The task is to find, among 12 crystals that contain aluminium, a crystal with a transverse speed of sound of 2.783 km/s, within 0.100 km/s. Each candidate is calculated in turn with PET-OMat-S in UPET.

We already have the mean atomic mass for all candidates, as listed below.

<table>
<tr><th>candidate</th><th>mean atomic mass (u)</th></tr>
<tr><td>Ti3Al2Cu (P2/m)</td><td>43.52</td></tr>
<tr><td>AlCo3Cu (P2/m)</td><td>53.47</td></tr>
<tr><td>Li2AlGaGe2 (F-43m)</td><td>42.64</td></tr>
<tr><td>AlB5P2N4 (Cm)</td><td>16.58</td></tr>
<tr><td>Al3Fe4Ni (Cmmm)</td><td>45.38</td></tr>
<tr><td>GaAlSb2 (R3m)</td><td>85.06</td></tr>
<tr><td>Sc2AlGaN4 (I-4)</td><td>30.33</td></tr>
<tr><td>Al2In2SbP3 (Amm2)</td><td>62.29</td></tr>
<tr><td>Al3In5Te8 (C2)</td><td>104.74</td></tr>
<tr><td>TiAl4Ni (Amm2)</td><td>35.75</td></tr>
<tr><td>SrAlGaS4 (P4/nbm)</td><td>44.65</td></tr>
<tr><td>AlCu2Sn3 (Fmm2)</td><td>85.03</td></tr>
</table>

We let earlier results for crystals that contain aluminium guide the choice. In those, the ones with a higher mean atomic mass mostly have a lower transverse speed of sound.

1. First up is AlCo3Cu. Its transverse speed of sound is 3.011 km/s.
2. We need to come down, so we try a higher mean atomic mass: Al2In2SbP3 at 62.29 u, which gives 2.770 km/s.

This crystal is the one we were looking for, and the search stops here.